# Matching a required Young's modulus within a set of crystals of space group P3m1

Calculations with HSE06 in the unnamed plane-wave code are used to find which of 15 crystals of space group P3m1 has a Young's modulus of 66.08 GPa, within 5.00 GPa. They are made for one candidate at a time.

The table below lists the mean nearest-neighbour distance of each candidate, as known from earlier calculations.

| candidate | mean nearest-neighbour distance (Å) |
|---|---|
| ScAgS2 | 2.518 |
| InNiAuSn | 2.622 |
| Al2GaSbAs2 | 2.493 |
| HfMoSi2C4 | 1.945 |
| ZrCdN2 | 2.187 |
| AlAgS2 | 2.413 |
| MgHfN2 | 2.074 |
| MgZnO2 | 1.975 |
| AlB2SbAs2 | 2.204 |
| HfTa2SiC4 | 2.010 |
| ZrTa2SiC4 | 2.010 |
| MgZnS2 | 2.376 |
| NbVN2 | 1.876 |
| Ta2NbSiC4 | 2.001 |
| GaB2SbAs2 | 2.146 |

In earlier results for crystals of space group P3m1, the crystals whose mean nearest-neighbour distance is larger mostly have a Young's modulus that is lower. This trend guides the choice. For NbVN2, the first candidate, the calculation gives a Young's modulus of 164.97 GPa. Since the value is too high, the next candidate is MgZnS2, with a larger mean nearest-neighbour distance of 2.376 Å. Its result is 67.86 GPa. This crystal satisfies the search, which ends here after two runs.